**Finding a crystal with a wanted bulk modulus among crystals of space group Cm that contain nitrogen**

Which of 14 crystals of space group Cm that contain nitrogen has a bulk modulus of 236.1 GPa, within 9.0 GPa? We calculate the bulk modulus for one candidate at a time with MACE-MPA-0 in MACE 0.3.16.

We already know the formation energies from earlier calculations. They are:

| candidate | formation energy (eV/atom) |
|---|---|
| Y2ScInN4 | −1.26 |
| TiTaNb5N7 | −1.08 |
| ScAlGa3InN6 | −0.70 |
| GaIn4Sb4N | −0.01 |
| Hf2Ti2NbN5 | −1.63 |
| CrMoCN | −0.20 |
| YSc4AlN6 | −1.70 |
| Al3In2As4N | −0.34 |
| Al3Ga2AsN6 | −0.69 |
| ZrCrCN | −0.68 |
| Zr2Hf4CN5 | −1.70 |
| Zr2Hf4C3N3 | −1.44 |
| HfCrCN | −0.76 |
| ZrTaNbN3 | −1.29 |

Among crystals of space group Cm that contain nitrogen, those with a higher formation energy mostly have a lower bulk modulus, according to earlier results. The search follows this.

1. We start with TiTaNb5N7, which gives 292.6 GPa.
2. The result exceeds the target, so a higher formation energy is needed. Al3Ga2AsN6 has −0.69 eV/atom and gives 139.2 GPa.
3. With a straight line through the last two results, we expect the target near a formation energy of −0.94 eV/atom. We take HfCrCN (−0.76 eV/atom) and get 235.1 GPa.

This is the crystal we looked for.